## A search of crystals of four elements for a target formation energy

Our question is which of 9 crystals of four elements has a formation energy equal to -0.3404 eV/atom, within a tolerance of 0.0600 eV/atom. We answer it by calculating one candidate at a time, with HSE06 in the unnamed code. We already know the mean atomic mass of all candidates. It is listed below.

| candidate | structure | mean atomic mass (u) |
|---|---|---|
| Al2AgAuS4 | P3m1 | 60.88 |
| AgAuPdSn2 | P3m1 | 129.74 |
| YAlCO | P6_3mc | 35.97 |
| CdCu2GeTe4 | I-42m | 102.82 |
| Zr3Al3PdIr2 | P-62m | 93.94 |
| NiCuPd2Sn4 | C2/m | 101.24 |
| Ni2Pt2SiGe | P4mm | 101.38 |
| Ba2Al3InO8 | P3 | 42.74 |
| TaWMo2N4 | Amm2 | 76.59 |

It helps to know a trend seen in earlier results for crystals of four elements: a higher mean atomic mass usually comes with a higher formation energy. We rely on this trend when picking candidates. A first calculation is made for AgAuPdSn2. The result is -0.1919 eV/atom. The result lies above the target. We therefore turn to CdCu2GeTe4, which has a lower mean atomic mass of 102.82 u, and obtain -0.3048 eV/atom. This crystal therefore meets the target of -0.3404 eV/atom, and the search is complete. It took two runs.